The following runs, performed with LDA in GPAW, seek the biaxial strain in the (001) plane that brings the mean nearest-neighbour distance of InCuSeS (I2_12_12_1) to 2.3178 Å, with a tolerance of 0.0010 Å. Calculations are available only at the following settings: -4.5, -3, -1.5 and 0 %.

The first run, at 0 %, gives 2.3388 Å. So far the result is too high. It is known that stretching a crystal usually moves its atoms apart. The search therefore moves to -3 %, which yields 2.3242 Å.

A linear estimate based on the last two results places the target near -4.3 %. The closest setting that can be used is -4.5 %, and it yields 2.3180 Å. With this result inside the tolerance, the search is complete after three runs.